The goal is a band gap of 2.46 eV for GaS (single layer), within 0.02 eV, by adjusting the share of S replaced by Se. The runs below were done with PBEsol in GPAW 26.7.0. Of all the settings one might want, only 0, 12.5, 62.5, 75 and 100 % can actually be computed.

The first calculation is at 75 % and yields 2.15 eV.
The result falls short of the target, but one point gives no direction. A run at 62.5 % gives 2.19 eV.
The result moved toward the target but did not reach it. A run further along, at 12.5 %, gives 2.43 eV.
The last step went the right way but not far enough, so the next run is at 0 %, further on. It gives 2.47 eV.
That counts as a match for the target, and the search is finished after four runs.